The volume per atom of Fe8Co7Ni (P4/mmm) is to be brought to 11.483 Å³, within 0.020 Å³. The required pressure is found by runs with MEAM, done in LAMMPS. Available settings: 0, 3, 6 and 9 GPa. No other settings can be run.

The search is started at 6 GPa. The result is 11.345 Å³. 0 GPa is chosen next. The reason is that the current value is too low and pressure lowers the volume per atom. The run at 0 GPa gives 11.654 Å³. From a linear estimate, the target is expected near 3.3 GPa. So 3 GPa is used, as the closest setting. The result is 11.494 Å³. The tolerance is met, so no further runs are needed.

The following table shows all runs described so far. Earlier runs are placed first.

```
pressure (GPa)  volume per atom (Å³)
6                             11.345
0                             11.654
3                             11.494
```